## Finding the strain along [1-100] under uniaxial stress that gives YB2 (P6/mmm) a chosen density

This search looks for the strain along [1-100] under uniaxial stress at which the density of YB2 (P6/mmm) equals 5.125 g/cm³, to within 0.005 g/cm³. All runs are done with rSCAN in VASP. A run can be set up at -1.5, -0.75, 0, +0.75 and +1.5 %, but not at any other setting.

A first run at −0.75 % gives 5.096 g/cm³. The current result is too low, and stretching a crystal usually lowers its density. The search therefore continues with −1.5 %, which gives 5.123 g/cm³. This result is close enough to the target, so no further run is needed.